## Tuning of Si4GeSn2C (Cm) toward a target density by means of the biaxial strain in the (001) plane

The aim is to identify the biaxial strain in the (001) plane for which the density of Si4GeSn2C (Cm) equals 4.33 g/cm³ to within 0.01 g/cm³. This is addressed by calculations with VASP 6.6.1 at the PBEsol level. Runs are possible at -0.75, 0, +0.75 and +1.5 % only, and no other settings were considered.

The initial run is performed at 0 % and gives 4.37 g/cm³. The last value was found to be too high. This points to the side of +0.75 %, because stretching a crystal usually lowers its density, and a value of 4.33 g/cm³ was obtained with that setting. The result therefore agrees with the target of 4.33 g/cm³ within the tolerance, so no further runs were made. In total, two runs were required.